The question is which share of Zr replaced by Hf brings the lattice parameter a of ZrZnO3 (R3c) to 5.2668 Å, with a tolerance of 0.0010 Å. It is answered with PBEsol calculations in VASP. The available settings are limited to 0, 25, 50, 75 and 100 %.

The first run, at 100 %, gives 5.2642 Å. Starting from an extreme setting gave a value that is too low. That leaves settings on one side only, and the next run, with 50 %, gives 5.2788 Å. Runs at 50 % and 100 % lie on either side of the target, so 75 % is tried in between, giving 5.2716 Å. No setting meets the target. 75 % and 100 % are neighbouring settings whose results bracket 5.2668 Å, but neither lies within the tolerance. The closer one is 100 %, with 5.2642 Å. A straight line between the two results reaches 5.2668 Å at about 91 %.